The aim is to find which of 8 crystals with the wurtzite structure has a lattice parameter c of 5.8730 Å, within 0.0700 Å. The lattice parameter c is calculated with PBE+SOC in SIESTA 5.4.2, one candidate at a time.

The mean atomic mass of each candidate is already known and is listed in the table below.

| candidate | mean atomic mass (u) |
|---|---|
| CdTe | 120.00 |
| ZnO | 40.69 |
| BeTe | 68.31 |
| GaP | 50.35 |
| LiI | 66.92 |
| ZnTe | 96.49 |
| CdO | 64.20 |
| InN | 64.41 |

The choice is guided by earlier results for crystals with the wurtzite structure, in which a higher mean atomic mass was mostly accompanied by a larger lattice parameter c.

The search begins with ZnTe, and the calculation gives 7.1140 Å.

Since the result is above the target, a crystal with a lower mean atomic mass is chosen next. This is CdO, whose mean atomic mass is 64.20 u, and its result is 5.7816 Å.

The last two results, joined by a straight line, indicate a mean atomic mass of about 66.42 u. The next candidate is therefore LiI, whose mean atomic mass of 66.92 u is closest, and the calculation gives 7.4886 Å.

The result lies above the target, so the search turns to InN, whose mean atomic mass of 64.41 u is lower. Its calculated value is 5.8380 Å.

That result is within the tolerance, so this is the crystal that was sought.